# Matching a given longitudinal speed of sound among crystals of space group P3m1

Which of 9 crystals of space group P3m1 has a longitudinal speed of sound of 9.36 km/s, within 0.10 km/s? To answer this, the longitudinal speed of sound is computed for each candidate in turn, with PET-OMAD-S in UPET.

The table below lists the volume per atom of each candidate as obtained in earlier calculations.

```
candidate   volume per atom (Å³)
Al3Ga3Sb5P                  27.4
WGeC2                       12.4
NbWC                        13.0
MgSiN2                      10.9
TaGe2Sn                     26.4
Al4AsP3                     21.1
Zr2HfC2N                    12.3
Zn5CdTe3S3                  24.3
MgCd2Te2Se                  31.6
```

Previous results for crystals of space group P3m1 show volume per atom and longitudinal speed of sound varying in opposite directions in most cases, those with a larger volume per atom having a lower longitudinal speed of sound. This was used to direct the search.

Starting with NbWC, the calculated value is 5.56 km/s. This result is too low, so a crystal with a smaller volume per atom is taken next: MgSiN2, with 10.9 Å³. It gives 9.39 km/s. This crystal is therefore the one sought.